## Finding the biaxial strain in the (001) plane that gives Cu6Sn5 (C2/c) a chosen density

This section determines the biaxial strain in the (001) plane that brings the density of Cu6Sn5 (C2/c) to 8.28 g/cm³ within 0.02 g/cm³. The calculations use PET-MAD-S 1.6 in UPET 0.3.1. The setting must come from the list -1, 0, +1 and +2 %, as these are the only values at which a run is possible.

We start the search at 0 %, which gives 8.33 g/cm³.
The value so far is too high. Since stretching a crystal usually lowers its density, the next run moves to +1 %, which gives 8.24 g/cm³.
The settings 0 % and +1 % are neighbours, and the target 8.28 g/cm³ lies between their results, yet neither result falls within the tolerance. The closer of the two is +1 %, with 8.24 g/cm³. A straight line between the two results reaches the target at about +0.6 %.